# Choice of biaxial strain in the (10-10) plane for a target minimum direct gap of C (P6_3/mmc)

Target: a minimum direct gap of 4.5 eV for C (P6_3/mmc), within 0.1 eV. The biaxial strain in the (10-10) plane is varied, and each run is calculated with rSCAN in GPAW. All structures had been relaxed with PBE before these calculations. Only the settings -4.5, -3, -1.5 and 0 % are accessible to the calculations.

A first run at 0 % gives 5.2 eV. With the value of the first run too high at the extreme setting, the search can proceed in one direction only. It continues with -3 %, giving 4.5 eV. This satisfies the target within tolerance, and the search ends.